Which of 12 crystals of two elements has a transverse speed of sound of 3.754 km/s, within 0.200 km/s? We calculate the transverse speed of sound with PBEsol in Quantum ESPRESSO 7.5, one candidate at a time. The following table gives, for every candidate, the mean nearest-neighbour distance known from earlier calculations.

| candidate | structure | mean nearest-neighbour distance (Å) |
|---|---|---|
| SiGe3 | P3m1 | 2.416 |
| ZnTe | rock salt | 2.825 |
| LiI | zinc blende | 2.741 |
| LaTl3 | Cu3Au type | 3.385 |
| SnN | rock salt | 2.418 |
| AlAg | R-3m | 2.768 |
| BeO | zinc blende | 1.647 |
| TaMo3 | Cmmm | 2.704 |
| AlN | R3m | 1.894 |
| K2Pt | antifluorite | 3.219 |
| Be5Pd | F-43m | 2.224 |
| Li3As | P6_3/mmc | 2.529 |

The choice of the next candidate follows a trend seen in earlier results for crystals of two elements: a larger mean nearest-neighbour distance mostly comes with a lower transverse speed of sound.

The search starts with SnN. Its transverse speed of sound is 2.480 km/s.

Too low a value calls for a smaller mean nearest-neighbour distance. With 2.224 Å, Be5Pd fits, and its calculation yields 5.420 km/s.

A linear estimate from the last two results places the target near a mean nearest-neighbour distance of 2.334 Å. We take SiGe3, the closest of those left at 2.416 Å, and obtain 3.294 km/s.

After three runs, the search ends without a match. The results so far, together with the rule that guides the search, place the wanted crystal at a mean nearest-neighbour distance between 2.224 Å and 2.416 Å, but none of the untried candidates falls in that range. The closest result belongs to SiGe3, at 3.294 km/s.